To find a crystal among 11 crystals of space group I-4m2 whose band gap is 2.68 eV, within 0.06 eV, we run PBE calculations in FLEUR for one candidate at a time. The crystal structures had been relaxed beforehand with PBEsol. We already know the mean atomic mass of every candidate, as the table below shows.

| candidate | mean atomic mass (u) |
|---|---|
| AlGa2P3 | 43 |
| Ga2InN3 | 49 |
| AlCoCuAg | 64 |
| Si2Ge3Sn | 65 |
| Al3AsP2 | 36 |
| SrZnCuGe2 | 72 |
| HfCoPtSi2 | 98 |
| SiPb | 118 |
| Y2TeSe2 | 93 |
| InCuAg2 | 99 |
| KLiZnS2 | 35 |

In earlier results for crystals of space group I-4m2, the mean atomic mass and the band gap mostly move in opposite directions, those with a higher mean atomic mass having a smaller band gap. We follow this trend in choosing. We begin with HfCoPtSi2, which gives 0.00 eV. That falls short, so a crystal with a lower mean atomic mass is next. For KLiZnS2, with a mean atomic mass of 35 u, we find 2.64 eV. This is the crystal that was sought, so the search ends here.